Finding a set density of states near the Fermi level among crystals of space group P-3m1 that contain nitrogen

Question: which of 11 crystals of space group P-3m1 that contain nitrogen has a density of states near the Fermi level of 0.427 states/eV per atom, within 0.020 states/eV per atom? The density of states near the Fermi level is calculated with WC in FLEUR, one candidate at a time. Geometries were not relaxed here. They were taken from a relaxation with PBEsol. The mean atomic mass of each candidate is already known:

```
candidate  mean atomic mass (u)
ZrNb2N3                      53
Fe2N                         42
Zr4Al2CN                     56
HfTi2CN2                     52
HfNb2CN2                     67
Hf2TaC2N                     96
TiNb2CN2                     46
Hf4Al2CN                     99
ZrHf2C2N                     81
ZrV2N3                       39
Hf2TiN3                      74
```

For crystals of space group P-3m1 that contain nitrogen, earlier results indicate that the density of states near the Fermi level is mostly lower where the mean atomic mass is higher. The search uses this to decide which candidate to try. HfNb2CN2 is calculated first. It gives 0.361 states/eV per atom. Too low. Next is a crystal with a lower mean atomic mass, Zr4Al2CN at 56 u. Result: 0.377 states/eV per atom. This is too low. The next candidate is HfTi2CN2, whose mean atomic mass is lower, at 52 u. It gives 0.331 states/eV per atom. For HfTi2CN2, the value moved the wrong way. The mean atomic mass is not the only factor. The search goes on. Since the result is too low, a candidate with a lower mean atomic mass was selected, namely Fe2N (42 u), which gives 1.066 states/eV per atom. Too high, so the search moves to a higher mean atomic mass. TiNb2CN2 has 46 u and gives 0.419 states/eV per atom. This is the crystal searched for. The search ends.